Matching a target minimum direct gap within crystals of three elements

Target: a minimum direct gap of 1.127 eV, within 0.100 eV. Candidates: 16 crystals of three elements. I calculate them one by one with PBEsol0, in PySCF 2.15.1. Structural relaxation was done separately, with r2SCAN.

The table gives the known mean atomic mass of every candidate.

| candidate | mean atomic mass (u) |
|---|---|
| SrSnO3 (cubic perovskite) | 50.9 |
| SiGeO4 (Cmmm) | 27.5 |
| LiInSe2 (P-4m2) | 69.9 |
| BaTiO3 (P4mm) | 46.6 |
| Pb3Se2S (P-3m1) | 135.3 |
| Al4SbAs3 (P-43m) | 56.8 |
| CsICl2 (R-3m) | 82.7 |
| Cu2HgCl4 (I-42m) | 67.1 |
| SiGe2C3 (P3m1) | 34.9 |
| ZrGeO4 (Cmmm) | 38.0 |
| Al3AsP2 (P3m1) | 36.3 |
| InCuSe2 (P-4m2) | 84.1 |
| GeSnO4 (Cmmm) | 42.6 |
| K2PdBr4 (P4/mmm) | 72.0 |
| Li2AgSb (F-43m) | 60.9 |
| Al3Sb2As (P3m1) | 66.6 |

Among crystals of three elements, a higher mean atomic mass has mostly gone with a smaller minimum direct gap in earlier results. This guides my choice.

ZrGeO4 comes first. It gives 3.488 eV. That is above the target. Next is CsICl2, with a higher mean atomic mass of 82.7 u. Result: 4.240 eV. CsICl2 went the wrong way, contrary to the rule of thumb. The mean atomic mass does not decide everything. The search goes on. Since the value is too high, a crystal with a higher mean atomic mass is chosen next. This is Pb3Se2S, with 135.3 u, and it gives 1.192 eV. This crystal fits, which ends the search.